This search covered 11 crystals that contain rhenium and sought a formation energy of −0.1058 eV/atom, within 0.0200 eV/atom. Each candidate was calculated individually with PBE+D3(BJ) using GPAW 26.7.0.

The following table lists the candidates together with their mean nearest-neighbour distance, taken from earlier calculations.

| candidate | structure | mean nearest-neighbour distance (Å) |
|---|---|---|
| NbReMo2S8 | P3m1 | 2.41 |
| ReW3Se8 | P-6m2 | 2.53 |
| Ta2ReMoSe8 | P3m1 | 2.56 |
| ReWMo2S8 | P3m1 | 2.40 |
| ReMo3Se2S6 | P3m1 | 2.42 |
| ReMoSe2S2 | Pm | 2.43 |
| Re2W2SeS7 | P3m1 | 2.41 |
| ReWMo2Se8 | Pmm2 | 2.52 |
| ReSnSe3S | P3m1 | 2.59 |
| TaReS4 | Pm | 2.40 |
| ReSnS4 | P-6m2 | 2.49 |

The selection relied on a trend observed earlier for crystals that contain rhenium: where the mean nearest-neighbour distance was larger, the formation energy was mostly higher as well. The search started with TaReS4 and obtained −1.0292 eV/atom. The result fell short of the target, so a candidate with a larger mean nearest-neighbour distance was calculated next. For ReSnSe3S, with 2.59 Å, the result was −0.0964 eV/atom. This crystal was accordingly the one sought, and no further candidates were examined after two runs.